We want a crystal among 14 crystals that contain aluminium whose mean nearest-neighbour distance is 2.55 Å to within 0.03 Å. Each candidate is calculated separately with PBE in VASP. The mean atomic mass of each candidate is already known:

```
candidate    structure  mean atomic mass (u)
AlB2            P6/mmm                 16.20
ZnAl2Se4          Ama2                 62.18
AlIn3AsP3           Pm                 67.41
AlGaAg2S4          I-4                 55.09
Al5Co2Pt3         C2/m                 83.80
ZrHfAlNi         F-43m                 88.85
AlInBiAs            Pm                106.43
YScAl2Ga4N8      I-4m2                 36.17
La5AlO9           P3m1                 57.70
Al2GaBAs4           Pm                 54.27
GaAlAs2             Cm                 61.64
AlCu3            Fm-3m                 54.41
AlCd2Ag          F-43m                 89.92
Al12Cu3Pt        Im-3m                 44.34
```

In earlier results on crystals that contain aluminium, the mean nearest-neighbour distance was mostly larger for those with a higher mean atomic mass. This trend guides the choice. We begin with AlB2. Its mean nearest-neighbour distance comes out as 1.96 Å. This is too low, so the next candidate has a higher mean atomic mass: ZnAl2Se4, at 62.18 u. It gives 2.41 Å. A straight line through the last two results puts the target at a mean atomic mass of about 76.48 u. Of the remaining candidates, Al5Co2Pt3 comes nearest (83.80 u) and gives 2.53 Å. This crystal is the one that was looked for, so the search ends after three runs.